### Searching crystals of space group P2/m for a given shear modulus

The task is to find, among 14 crystals of space group P2/m, a crystal whose shear modulus is 103 GPa to within 4 GPa. I run PET-OMat-S calculations in UPET for one candidate after another.

Earlier calculations give the volume per atom of each candidate, listed in the table below.

\begin{tabular}{lr}
\hline
candidate & volume per atom (Å³) \\
\hline
MnFeB8 & 7.20 \\
Ti4Si3Ge & 15.11 \\
TiNb3O8 & 11.89 \\
Zr4Si3Ge & 18.64 \\
Zr7HfN8 & 12.08 \\
Co2CuAgSn4 & 19.22 \\
CoPd2Pt & 14.46 \\
NaScZn4As4 & 20.12 \\
ScInN2 & 12.29 \\
Hf4Si3Ge & 18.12 \\
Hf5TaN6 & 11.49 \\
Co5NiCu2 & 11.08 \\
Al5Ag & 16.69 \\
CoNiPt & 12.62 \\
\hline
\end{tabular}

For crystals of space group P2/m, earlier results suggest that the shear modulus is mostly lower where the volume per atom is larger. I let this guide the search.

First I calculate MnFeB8, which gives 186 GPa.

The result lies above the target. Next I take CoPd2Pt, with a larger volume per atom of 14.46 Å³, and obtain 70 GPa.

A straight line through the last two results puts the target at a volume per atom of about 12.39 Å³. Of the crystals left, ScInN2 comes nearest, with 12.29 Å³, and it gives 101 GPa.

This crystal meets the requirement, so no further candidates need to be checked.